The aim is to find the pressure at which NaPTeSe (P3m1) has a density of 3.518 g/cm³, to within 0.030 g/cm³. The runs use PBE+D3 in SIESTA 5.4.2. The choice is limited to 0, 1.5, 3 and 4.5 GPa. Settings in between can't be run.

We start at 0 GPa and get 3.410 g/cm³. So far the result is too low. We know that pressure raises the density. That points to 1.5 GPa, which gives 3.582 g/cm³. No available setting hits 3.518 g/cm³. It lies between the results of the neighbouring settings 0 GPa and 1.5 GPa, and both miss the tolerance. Closest is 1.5 GPa at 3.582 g/cm³. By linear interpolation, the target would be reached at about 0.9 GPa.